# Adjusting the biaxial strain in the (001) plane to set the band gap of AlInAs2 (P-4m2)

The question here is which biaxial strain in the (001) plane brings the band gap of AlInAs2 (P-4m2) to 1.128 eV within 0.008 eV, and we address it with rSCAN in GPAW. The calculations start from structures that had already been relaxed with PBEsol. Runs were possible at -2.4, -1.2, 0, +1.2 and +2.4 % and at no other settings, which limits the question to these points.

A first calculation at 0 % gives 1.184 eV. Since the value is too high and one point gives no direction, we try +2.4 % next, which yields 1.109 eV.

The results at 0 % and +2.4 % enclose the target, so +1.2 %, between them, is tried next. It yields 1.149 eV. The search ended without a match. The target of 1.128 eV lies between the results for +1.2 % and +2.4 %, which are adjacent among the available settings, yet both miss it by more than the tolerance. The nearest result is 1.109 eV, for +2.4 %, and linear interpolation places the target at about +1.8 %.